**Tuning the minimum direct gap of AlH3O3 (P2_12_12_1) by biaxial strain in the (001) plane**

Runs with PBEsol in GPAW 26.7.0 are used to find the biaxial strain in the (001) plane at which AlH3O3 (P2_12_12_1) reaches a minimum direct gap of 5.51 eV. A deviation of up to 0.03 eV is accepted. These calculations start from structures already relaxed with PBE. We can run at -2, -1, 0, +1 and +2 %. No other settings are possible.

The first run, at −1 %, gives 5.76 eV. This lies above the target. A second run at 0 % should show which way to go. It yields 5.64 eV. By a linear estimate, the target lies at about +1.1 %. The next run is at +1 %, the nearest available setting. It yields 5.50 eV. The result lies within the tolerance. No further runs are needed.